### Selection of a crystal with a required volume per atom from crystals of space group P4/mbm

Which of 11 crystals of space group P4/mbm has a volume per atom of 49.817 Å³, to within 0.800 Å³? Candidates are calculated one after another with PBE in CP2K 2026.2. The table below gives the known mean atomic mass for every candidate.

| candidate | mean atomic mass (u) |
|---|---|
| Rb2BrF | 67.5 |
| NaTaO3 | 50.4 |
| La2InNi2 | 102.0 |
| LiY2Si2 | 48.2 |
| CsSnI3 | 126.5 |
| Hf2Ni2Sn | 118.6 |
| Hf2AlNi2 | 100.3 |
| SrHfO3 | 62.8 |
| LiRh2Si2 | 53.8 |
| Sc2InNi2 | 64.4 |
| Sr2TiIrO6 | 51.1 |

In earlier results for crystals of space group P4/mbm, those with a higher mean atomic mass have, for the most part, a larger volume per atom. The selection of candidates takes this into account.

The initial calculation, for Hf2Ni2Sn, returns 17.116 Å³. This lies below the target. With its higher mean atomic mass of 126.5 u, CsSnI3 is calculated next and gives 49.617 Å³. This is close enough to the target of 49.817 Å³, and the search concludes with this crystal after two runs.